### The degree of spin polarisation near the Fermi level of crystals that contain nickel: a screening

We search 8 crystals that contain nickel for one whose degree of spin polarisation near the Fermi level equals 67.9 % within 2.0 %. Each candidate in turn gets a calculation with RPBE in SIESTA. A relaxation with PBE precedes these calculations and supplies the structures.

The known mean atomic mass of all candidates appears in the following table.

```
candidate   structure  mean atomic mass (u)
Fe2CoNi           R3m                    57
FeNiGe2O6         R-3                    36
NbCo2Ni          Pmm2                    67
Fe2NiPt          P2/m                    91
MnFeNi3Pt3      P-4m2                   109
NiPt           P4/mmm                   127
FeNi3CuPt3      P-4m2                   110
CoNiPd2        P4/mmm                    83
```

To choose among the candidates, the search uses what earlier results show for crystals that contain nickel, namely that a higher mean atomic mass mostly comes with a lower degree of spin polarisation near the Fermi level.

The search starts with CoNiPd2, whose degree of spin polarisation near the Fermi level comes out as 83.4 %. The result lies above the target. We therefore turn to MnFeNi3Pt3, whose mean atomic mass of 109 u is higher, and obtain 32.9 %. Joining the last two results by a straight line, we expect the target at a mean atomic mass of about 91 u. Fe2NiPt, at 91 u, lies nearest and gives 62.6 %. The results collected so far and the rule behind the search point to a mean atomic mass between 83 u and 91 u. The untried candidates do not reach into this window, so the search closes without a find. Of the crystals computed, Fe2NiPt comes closest, with 62.6 %.